At which biaxial strain in the (001) plane does the mean nearest-neighbour distance of AlNi (CsCl type) come to 2.4997 Å, within 0.0005 Å? This was answered with CHGNet 0.3.0 calculations in the chgnet package. Runs were possible only at 0, +0.75, +1.5 and +2.25 %.

The search started at +0.75 %, which gave 2.5010 Å. It is known that stretching a crystal usually moves its atoms apart. Because the current value was too high, 0 % was chosen next. It gave 2.4997 Å. The result fell inside the tolerance, so no further runs were made. The search took two runs.